The search covers 8 crystals with the Heusler structure that contain silver, with a target elastic constant C44 of 73.46 GPa and a tolerance of 0.60 GPa. The elastic constant C44 of one candidate at a time is calculated with LDA in GPAW 26.7.0.

The table lists the formation energy of the candidates, as obtained in earlier calculations.

```
candidate  formation energy (eV/atom)
MgZnAg2                       -0.1835
Ni2AgSn                       -0.1009
Li2AlAg                       -0.1799
Cd2AgAu                       -0.1633
ZrZnAg2                       -0.1469
YAg2Sn                        -0.4417
HfInAg2                       -0.1321
ScGaAg2                       -0.3748
```

As a guide, earlier data on crystals with the Heusler structure that contain silver show that the elastic constant C44 is mostly higher for those whose formation energy is higher. For YAg2Sn, the first candidate, the elastic constant C44 comes out as 44.19 GPa. The result is too low. The next candidate, Cd2AgAu, has a higher formation energy (-0.1633 eV/atom) and gives 60.59 GPa. Too low. Moving to a higher formation energy, the next candidate is Ni2AgSn (-0.1009 eV/atom), with a result of 86.85 GPa. A straight line through the last two results puts the target at a formation energy of about -0.1327 eV/atom. Of the remaining candidates, HfInAg2 comes nearest (-0.1321 eV/atom) and gives 73.36 GPa. This lies inside the tolerance, which identifies this crystal as the one sought.